Search over pressure for a prescribed minimum optical phonon frequency of NbP (I4_1md)

This section describes a search for the pressure at which the calculated minimum optical phonon frequency of NbP (I4_1md) equals 184.60 cm⁻¹ within 0.40 cm⁻¹. All runs used PET-OMAD-S+D3(BJ) as implemented in UPET. Runs are available at 0, 2, 4 and 6 GPa and at no other settings.

Starting at 0 GPa, we obtain 179.02 cm⁻¹.

Since the first run was made at an extreme setting and the value obtained was too low, the remaining settings all lie on one side. Of these, 4 GPa is the next, and it gives 184.56 cm⁻¹.

With the target of 184.60 cm⁻¹ now matched within the tolerance, the search ends after two runs.